**Locating the strain along [001] under uniaxial stress that yields a desired minimum optical phonon frequency for TiO2 (Pbcn)**

This section locates the strain along [001] under uniaxial stress at which the calculated minimum optical phonon frequency of TiO2 (Pbcn) equals 112.74 cm⁻¹, within 0.70 cm⁻¹. All runs use MACE-MPA-0 in MACE 0.3.16. Runs can be carried out only at -0.8, 0, +0.8 and +1.6 %, with no intermediate settings.

We start at +0.8 % and obtain 106.31 cm⁻¹.

With the result below the target and only one point available, a run at +1.6 % tests the direction. It returns 99.65 cm⁻¹.

The last two results, joined by a straight line, meet the target at roughly +0.03 %. At 0 %, the nearest setting, the calculation yields 110.57 cm⁻¹.

The last step went in the right direction but not far enough, so −0.8 % is next. It gives 114.04 cm⁻¹.

No available setting meets the tolerance. The target 112.74 cm⁻¹ falls between the results for −0.8 % and 0 %, of which −0.8 % comes closest at 114.04 cm⁻¹, and a straight line between them reaches the target near −0.50 %.